# Screening films with (110) faces that contain ruthenium for a target surface energy

The task is to identify, among 9 films with (110) faces that contain ruthenium, one with a surface energy of 2.45 J/m² within 0.04 J/m². Calculations with PET-OMat-S in UPET are carried out for one candidate at a time. The candidates and their mean nearest-neighbour distances, as known from earlier calculations, are summarised below.

<table>
<tr><th>candidate</th><th>crystal structure</th><th>film</th><th>mean nearest-neighbour distance (Å)</th></tr>
<tr><td>Al3CuRu(110)</td><td>I4mm</td><td>8.8 Å</td><td>2.5472</td></tr>
<tr><td>Al2RhRu(110)</td><td>P4/mmm</td><td>4.2 Å</td><td>2.5450</td></tr>
<tr><td>Al2NiRu(110)</td><td>P4/mmm</td><td>8.5 Å</td><td>2.5047</td></tr>
<tr><td>Al2CuRu(110)</td><td>P4/mmm</td><td>4.3 Å</td><td>2.5598</td></tr>
<tr><td>TaVRu2(110)</td><td>P4/mmm</td><td>10.3 Å</td><td>2.5852</td></tr>
<tr><td>Al3NiRu(110)</td><td>I4mm</td><td>8.7 Å</td><td>2.4899</td></tr>
<tr><td>Al2NiAgRu(110)</td><td>I4mm</td><td>6.3 Å</td><td>2.5161</td></tr>
<tr><td>Ru2Mo(110)</td><td>C2/m</td><td>7.8 Å</td><td>2.5535</td></tr>
<tr><td>AlRu2Mo(110)</td><td>Heusler</td><td>8.6 Å</td><td>2.5636</td></tr>
</table>

The choice among the candidates draws on earlier results for films with (110) faces that contain ruthenium, in which those with a larger mean nearest-neighbour distance mostly also have a higher surface energy.

The first candidate is Al2RhRu(110), whose surface energy comes out as 2.13 J/m². Because the result is too low, a candidate with a larger mean nearest-neighbour distance followed, namely AlRu2Mo(110) with 2.5636 Å. The calculated value is 2.16 J/m². Since the value falls short of the target, the next candidate was chosen with a larger mean nearest-neighbour distance. This is TaVRu2(110), at 2.5852 Å, and the result was 2.57 J/m². The search has concluded without a match. On the basis of the results so far and the rule that guided the search, the wanted crystal should have a mean nearest-neighbour distance between 2.5636 Å and 2.5852 Å, but none of the untried candidates falls in that interval. The closest result was that of TaVRu2(110), at 2.57 J/m².